The aim is to find, among 11 crystals of three elements, one with a minimum direct gap of 4.12 eV, to within 0.20 eV. Candidates are calculated one after another with PBEsol, using Quantum ESPRESSO.

Earlier calculations give the following values of formation energy for the candidates.

| candidate | structure | formation energy (eV/atom) |
|---|---|---|
| Sc2AlN3 | Imm2 | −1.58 |
| K2BrCl | R-3m | −1.93 |
| VZn3N3 | P6_3/mmc | −0.25 |
| ZrHfO4 | Pnc2 | −3.56 |
| Cd5TeSe4 | Imm2 | −0.51 |
| Ga3AsP2 | I-4m2 | −0.37 |
| RbNaSe | half-Heusler | −0.96 |
| In6TeO12 | R-3 | −1.51 |
| Al3NO3 | R-3m | −2.60 |
| Zn8SeS7 | P3m1 | −0.80 |
| HfGeO4 | I-4m2 | −2.59 |

In previous results for crystals of three elements, the minimum direct gap is mostly smaller when the formation energy is higher. That trend guides which candidate to try.

1. First calculated: Sc2AlN3, giving 2.47 eV.
2. Since the value lies below the target, we take Al3NO3, whose formation energy is lower at −2.60 eV/atom. Its result is 4.13 eV.

After two runs, Al3NO3 meets the target of 4.12 eV with 4.13 eV.